# A target volume per atom among crystals that contain calcium

Among 8 crystals that contain calcium, which has a volume per atom of 31.7 Å³? We accept a deviation of 0.5 Å³. The volume per atom comes from PBE calculations in VASP, one candidate at a time. The table gives the known mean atomic mass of each candidate.

```
candidate   structure  mean atomic mass (u)
CaLa2TiO6         R-3                    46
CaLa4CdSe8        I-4                    96
Ca2MgPdPt        Imm2                    81
CaPd2As2       I4/mmm                    81
CaEuMn4P4        P2/m                    54
CaGaSi3          Fmm2                    39
Ba5CaSb2N2     I4/mmm                   100
Ca2Ta2O7        Fd-3m                    50
```

For crystals that contain calcium, earlier results show that a higher mean atomic mass mostly goes with a larger volume per atom. This guides the choice.

Ca2MgPdPt is tried first. Its volume per atom is 22.8 Å³. The result falls short of the target, so a higher mean atomic mass is needed. Ba5CaSb2N2 has 100 u and gives 32.0 Å³. This crystal fits. No further candidate is needed.